Which pressure gives Ta2Al (P4_2/mnm) a change in volume per atom of -3.0 %, within 0.2 %? Calculations with PBEsol in Quantum ESPRESSO 7.5 will tell us. Before guessing, remember that the setting can only be 2.5, 5, 7.5 and 10 GPa, because those are the runs we are able to do.

First we try 10 GPa, which gives -4.8 %. Look at where we started: an end of the range, and the value was already too low. Only one direction is left, so we go to 5 GPa, which gives -2.5 %.

The results at 5 GPa and 10 GPa straddle the target. Going to 7.5 GPa, between them, we get -3.7 %. Here the target, -3.0 %, is bracketed by 5 GPa and 7.5 GPa, and there is nothing available in between. Neither result is close enough. 5 GPa comes nearest, at -2.5 %. Interpolating linearly, the target would sit at roughly 6.0 GPa.